### Finding the biaxial strain in the (0001) plane that gives Ti2ZnGeO6 (R3) a set density

Using PET-MAD-S 1.6 in UPET, we searched for the biaxial strain in the (0001) plane giving a density of 4.966 g/cm³ for Ti2ZnGeO6 (R3), to within 0.005 g/cm³. The search was limited to the settings for which runs were possible, namely -3, -2, -1 and 0 %.

The first run, at -3 %, gave 5.057 g/cm³. The value was too high. Since stretching a crystal usually lowers its density, the next run used -1 %, which gave 4.990 g/cm³. A straight line through the last two runs reached the target at about -0.3 %. The nearest available setting was 0 %, which gave 4.964 g/cm³. That result lay close enough to the target of 4.966 g/cm³, so no further runs were made.